Screening iridium-doped crystals for a specified substitution energy

This section searches 12 iridium-doped crystals for a substitution energy of 2.1 eV, with a tolerance of 0.1 eV. We compute the substitution energy of one candidate after another with SevenNet-0 in SevenNet. The table below lists the distance to the site's neighbours for every candidate, taken from earlier calculations.

| candidate | crystal structure | defect | mean distance to neighbours (Å) |
|---|---|---|---|
| Ta2O5 | C2/c | Ir-doped, cell of 28 atoms | 1.9857 |
| CoNiPt | P3m1 | Ir-doped, cell of 27 atoms | 2.6393 |
| FeRh | CsCl type | Ir-doped, cell of 32 atoms | 2.6065 |
| BaPtSi3 | I4mm | Ir-doped, cell of 25 atoms | 2.4498 |
| RuO2 | P4_2/mnm | Ir-doped, cell of 24 atoms | 1.9999 |
| Al2Pt | antifluorite | Ir-doped, cell of 24 atoms | 2.5510 |
| Co4NiSi10 | C2/m | Ir-doped, cell of 30 atoms | 2.4756 |
| CdS | zinc blende | Ir-doped, cell of 32 atoms | 2.3407 |
| TiCo2 | cubic Laves | Ir-doped, cell of 24 atoms | 2.4367 |
| Ru | hcp | Ir-doped, cell of 36 atoms | 2.7255 |
| FeAs2 | Pnnm | Ir-doped, cell of 24 atoms | 2.5097 |
| PtSi | Pnma | Ir-doped, cell of 32 atoms | 2.6664 |

The choice of the next candidate follows a trend seen in earlier results for iridium-doped crystals: a larger distance to the site's neighbours mostly comes with a lower substitution energy. The search starts with Ir-doped PtSi. Its substitution energy is −0.2 eV. Since the result falls short of the target, the next candidate has a smaller distance to the site's neighbours. We take Ir-doped TiCo2 (2.4367 Å) and find −0.5 eV. The rule of thumb fails for Ir-doped TiCo2, whose result lies further from the target. The distance to the site's neighbours therefore does not determine everything, and we carry on. We are below the target and move to Ir-doped CdS, whose distance to the site's neighbours of 2.3407 Å is smaller. This gives 2.1 eV. With this crystal the search reaches its goal. It takes three runs in all.